Finding the biaxial strain in the (0001) plane that gives MgZnSe2 (R-3m) the desired density

At which biaxial strain in the (0001) plane does the density of MgZnSe2 (R-3m) come to 5.03 g/cm³, within 0.01 g/cm³? The question was answered with SevenNet-l3i5 calculations carried out in SevenNet 0.13.0. Runs are available at -1, 0, +1 and +2 % and at no other settings, which means the setting in question can only be one of these.

Starting at 0 %, the calculation gives 5.09 g/cm³. It is known that stretching a crystal usually lowers its density. With the current value too high, this pointed the search toward +1 %, and the run there gave 5.02 g/cm³. This lies within the tolerance, so the search ends here after two runs. Interpolated between the runs, the setting for exactly 5.03 g/cm³ comes to about +0.86 %.